**Screening crystals that contain sodium for a given density**

Among 10 crystals that contain sodium, I looked for one with a density of 1.349 g/cm³ (within 0.100 g/cm³), calculating candidates one by one with PW91 in SIESTA 5.4.2. For guidance, the table gives the known mean atomic mass of every candidate.

```
candidate      structure  mean atomic mass (u)
NaLiTaNbO6            R3                 39.98
Na3Bi           P6_3/mmc                 69.49
Na2Se       antifluorite                 41.65
Na3P               Fm-3m                 24.99
Na3BrO             Pm-3m                 32.97
NaCd                Pmmn                 67.70
Na3CuBr4           P-43m                 56.52
NaLiCu2Se2          P4mm                 52.49
NaMg                Pmmn                 23.65
NaTlO2              R-3m                 64.84
```

Among crystals that contain sodium, a higher mean atomic mass has generally gone together with a higher density in earlier results. The selection here is guided accordingly.

For the first candidate, NaLiTaNbO6, the density comes out as 5.370 g/cm³.

The value is too high. Moving to a lower mean atomic mass, the next candidate was NaMg, with 23.65 u, and it gave 1.404 g/cm³.

That matches the target of 1.349 g/cm³, so this crystal is the one looked for.